This search looks for the strain along [001] under uniaxial stress that gives NbP (I4_1md) a volume per atom of 15.648 Å³, to within 0.010 Å³. Each run is a PET-OMat-S+D3(BJ) calculation in UPET. The possible settings are -2, -1, 0, +1 and +2 %. Values between them were not calculated.

The search starts at +1 %. This gives 15.674 Å³. So far the value was too high. The search moved to -1 % because stretching a crystal usually gives it more volume. This run gave 15.518 Å³. Since the target lies between the values at -1 % and +1 %, the next setting is 0 %. It yields 15.606 Å³. The search ended without a suitable setting. The settings 0 % and +1 % are neighbours, and the target lies between their results. Neither result is within the tolerance. The closest is +1 %, with 15.674 Å³. Linear interpolation places the target of 15.648 Å³ at about +0.6 %.